**Finding the strain along [010] under uniaxial stress that gives Si3Ge5 (Cm) its desired minimum direct gap**

The aim here is to find the strain along [010] under uniaxial stress at which Si3Ge5 (Cm) attains a minimum direct gap of 0.60 eV, to within 0.01 eV. The answer comes from calculations with mBJ, run in VASP 6.6.1. Relaxation of the crystal structures preceded these calculations and was carried out with PBE. Calculations are available only at the following settings: -3, -2, -1 and 0 %.

The search begins at 0 %, where the result is 0.70 eV. With the extreme setting of the first run giving too high a result, every remaining candidate lay on a single side of it. Of these, −2 % was tried next, and the calculation returned 0.64 eV. The two latest results, joined by a straight line, suggest about −3.3 %. At −3 %, the closest available value, the calculation gives 0.58 eV. Between the neighbouring settings −3 % and −2 %, the results straddle 0.60 eV, and neither is close enough to count as a success. Of the two, −3 % comes nearer, giving 0.58 eV. A linear estimate places the target at roughly −2.7 %.